A target band gap among crystals of four elements

The question: which of 8 crystals of four elements has a band gap of 5.7 eV, within 0.1 eV? The band gap is calculated with PBE0 in the unnamed plane-wave code, one candidate at a time. Before these calculations, all structures had been relaxed with r2SCAN. For each candidate, the mean atomic mass is already known:

```
candidate	structure	mean atomic mass (u)
Sr2ZrTiO6	Fm-3m	41
NbAl2SbO8	Cm	33
Hf2TiVO8	Cm	49
NbIn2SbO8	Cm	48
NaMnPO4	Pnma	25
Sr2LiReO6	Fm-3m	46
Sc2GeTe2S2	Imm2	69
NbGa2SbO8	Cm	40
```

We know something from earlier results. In crystals of four elements, the band gap is mostly smaller when the mean atomic mass is higher. The search uses this. First candidate: NbIn2SbO8, with a band gap of 4.4 eV. We are below the target. We pick a crystal with a lower mean atomic mass. That is Sr2ZrTiO6, with 41 u, and it gives 4.7 eV. Too low. The next choice is NbGa2SbO8, whose mean atomic mass is lower, at 40 u. Its result is 5.1 eV. The last result is too low. So the next candidate has a lower mean atomic mass: NbAl2SbO8, at 33 u. It gives 5.6 eV. This crystal is the one sought. The search took four runs.